Which of 10 crystals that contain cadmium comes to a minimum direct gap of 1.5 eV, within 0.1 eV, was determined through successive LDA calculations in FLEUR, one candidate per run. All calculations start from geometries that had been relaxed with PBEsol.

The candidates are listed below together with their known mean atomic masses.

| candidate | structure | mean atomic mass (u) |
|---|---|---|
| Cd3HgS4 | P-4m2 | 83.3 |
| CdSnO3 | R3c | 55.8 |
| Cd4Te2SeS | Cm | 102.0 |
| Cd4TeSe3 | Pmm2 | 101.8 |
| AlCdSbSe | R3m | 85.0 |
| CdTe2 | Pa-3 | 122.5 |
| CdTiO3 | R3c | 41.7 |
| Cd6Te5Se | Cm | 116.0 |
| ZnGa4CdO8 | F-43m | 41.8 |
| Ga2CdS4 | spinel | 54.3 |

The choice was guided by earlier results for crystals that contain cadmium, in which a higher mean atomic mass usually accompanied a smaller minimum direct gap.

1. The initial candidate, Cd3HgS4, has a calculated minimum direct gap of 0.4 eV.
2. This is too low, so a crystal with a lower mean atomic mass is taken next: CdTiO3, with a mean atomic mass of 41.7 u. It gives 2.5 eV.
3. A straight line through the last two results puts the target at a mean atomic mass of about 61.5 u. Of the remaining candidates, CdSnO3 comes closest with 55.8 u, and it gives 0.7 eV.
4. The straight line connecting the two most recent results reaches the target at a mean atomic mass of about 49.5 u, so Ga2CdS4, with 54.3 u, is calculated next. It gives 1.5 eV.

This crystal is therefore the one that was sought, and the search ended there.